Reaching a chosen minimum direct gap in BaF2 (fluorite) by adjusting the thickness of a film with (111) faces

We determine the thickness of a film with (111) faces at which the minimum direct gap of BaF2 (fluorite) reaches 6.107 eV within 0.008 eV, using PBE calculations in GPAW 26.7.0. Within this study, simulations are restricted to 3.6, 7.2, 10.9 and 14.5 Å.

We start at 14.5 Å and obtain 6.125 eV. An initial calculation at the limit of the range gave a value above the target. Only settings in one direction are therefore left, and 10.9 Å follows with 6.105 eV. The result agrees with the target of 6.107 eV within the tolerance, and the search is complete.